**The strain along [0001] under uniaxial stress that gives MoN (P6_3mc) a chosen density**

At what strain along [0001] under uniaxial stress does the density of MoN (P6_3mc) come to 9.12 g/cm³, within a tolerance of 0.01 g/cm³? Calculations with r2SCAN in the unnamed plane-wave code are used to find out. Calculations for this entry are available only at -3, -2, -1 and 0 %.

Starting at 0 %, the calculation gives 9.09 g/cm³. So far the result is too low. It is known that stretching a crystal usually lowers its density, so -2 % is the natural next step, and it gives 9.15 g/cm³. A straight line through the last two runs reaches the target at about -1.0 %. The nearest available setting is -1 %, which gives 9.12 g/cm³. This meets the target of 9.12 g/cm³ within the tolerance, and the search is complete.

The runs described above are listed in the table below in the order in which they were made.

\begin{tabular}{lr}
\hline
strain (\%) & density (g/cm³) \\
\hline
0 & 9.09 \\
-2 & 9.15 \\
-1 & 9.12 \\
\hline
\end{tabular}